Finding a set refractive index at 589 nm with excitons among crystals that contain magnesium

Among 8 crystals that contain magnesium, which one has a refractive index at 589 nm with excitons of 1.75, within 0.01? HSE06+BSE calculations in VASP 6.6.1 are run for one candidate at a time. The calculations use structures relaxed beforehand with PBEsol.

The mean atomic mass is known for all candidates and is given here.

```
candidate  structure  mean atomic mass (u)
MgTa2O6         C2/m                    54
SrMg2O3         Immm                    31
MgNb2O6         C2/m                    34
Mg2GeO4        I-42d                    26
MgHfAl2O6         R3                    35
BaMg2O3         Immm                    39
Lu2MgHfO6         R3                    65
MgSc2HfO6         R3                    39
```

The choice follows a trend seen in earlier results for crystals that contain magnesium. There, a higher mean atomic mass mostly means a higher refractive index at 589 nm with excitons.

Run 1 is MgHfAl2O6. Its refractive index at 589 nm with excitons comes out as 1.97. Too high. Next is a crystal with a lower mean atomic mass, Mg2GeO4 at 26 u. Result: 1.75. That matches 1.75. Search done after two runs.